Among 11 sheets that contain zirconium, an ionisation energy of 6.14 eV, within 0.03 eV, is sought. Each candidate is calculated in turn with PBE in VASP. All calculations used structures relaxed earlier with PBEsol.

For each candidate, the band gap from earlier calculations is:

<table>
<tr><th>candidate</th><th>band gap (eV)</th></tr>
<tr><td>Zr2SeS3</td><td>0.720</td></tr>
<tr><td>ZrHf2SeS5</td><td>1.008</td></tr>
<tr><td>Zr2HfSeS5</td><td>0.973</td></tr>
<tr><td>ZrSnS4</td><td>0.292</td></tr>
<tr><td>ZrHfSe3S</td><td>0.421</td></tr>
<tr><td>ZrTiSnSe6</td><td>0.224</td></tr>
<tr><td>ZrHfS4</td><td>1.094</td></tr>
<tr><td>Zr8TeSe3S12</td><td>0.495</td></tr>
<tr><td>Zr3Se4S2</td><td>0.575</td></tr>
<tr><td>ZrTiSnS6</td><td>0.783</td></tr>
<tr><td>Zr4TeSeS6</td><td>0.304</td></tr>
</table>

The choice is guided by earlier results for sheets that contain zirconium: a larger band gap usually comes with a higher ionisation energy.

The search starts with ZrHfS4, which gives 6.33 eV. This is too high, so the next candidate has a smaller band gap: Zr2HfSeS5, with 0.973 eV. It gives 6.17 eV. This meets the target within the tolerance, so the search ends here with this crystal.